A density of states near the Fermi level of 0.308 states/eV per atom, to within 0.020 states/eV per atom, is the aim of a search among 11 crystals that contain rhodium. Candidates are calculated one at a time with HSE06 in the unnamed code.

For every candidate, the mean atomic mass is already available, as listed below.

```
candidate           mean atomic mass (u)
In3Rh2 (P-3m1)                    110.06
SrRhAs (P6_3/mmc)                  88.48
NbNi2Rh (P4/mmm)                   78.30
RhPb (NiAs type)                  155.06
PtRh (P4/mmm)                     149.00
Rh5Mo (P-62m)                     101.75
NbAl5Rh4 (P4/mmm)                  63.95
Al4CoNi2Rh (Pmmm)                  48.39
Al2CuRh3 (P4/mmm)                  71.04
NbRh3 (Cu3Au type)                100.41
SrRhGe3 (I4mm)                     81.68
```

Earlier results for crystals that contain rhodium indicate that a higher mean atomic mass mostly comes with a higher density of states near the Fermi level, and the candidates are chosen with this in mind. The first candidate is SrRhAs, for which a density of states near the Fermi level of 0.768 states/eV per atom is obtained. As the value is too high, Al4CoNi2Rh is calculated next, its mean atomic mass being lower at 48.39 u. The result is 0.250 states/eV per atom. With a straight line through the last two results, the target is placed at a mean atomic mass of about 52.88 u. Of the candidates left, NbAl5Rh4 is nearest, at 63.95 u, and the result is 0.227 states/eV per atom. The value obtained for NbAl5Rh4 does not follow the expected tendency and moves away from the target. The mean atomic mass alone is thus not decisive, and the search proceeds. As the value is too low, Al2CuRh3 is calculated next, its mean atomic mass being higher at 71.04 u. The result is 0.315 states/eV per atom. With this result, the search is concluded. This crystal meets the target.